Search over strain along [100] under uniaxial stress for the volume per atom of TiVSi4 (P2/c)

The question was at which strain along [100] under uniaxial stress the volume per atom of TiVSi4 (P2/c) reached 13.153 Å³, within 0.010 Å³. It was answered with r2SCAN calculations in VASP. Runs were available for -2, -1, 0, +1 and +2 %, and only for these.

The run at +1 % came first and yielded 13.277 Å³.

The value so far was too high. Because stretching a crystal usually gives it more volume, the next run used 0 %, which gave 13.214 Å³.

A linear estimate from the last two runs put the target at about -1.0 %. The run was made at -1 %, the closest setting available, and gave 13.150 Å³.

Since this met the target within the tolerance, the search was complete after three runs.

All runs are collected in the table below, in the sequence in which they were performed.

```
strain (%),volume per atom (Å³)
1,13.277
0,13.214
-1,13.150
```